The task is to find the strain along [0001] under uniaxial stress that gives NbB2 (P6/mmm) a transverse strain of 0.27 %, to within 0.03 %. The runs use r2SCAN in the unnamed code. Calculations are available only at the following settings: -1, -0.5, +0.5 and +1 %.

Starting at −0.5 %, the run gives 0.14 %. So far the result is too low. It is known that a crystal that is stretched in one direction usually shrinks across it. The search therefore continues with −1 % and obtains 0.27 %. This lies within the tolerance of the target, so the search ends after two runs.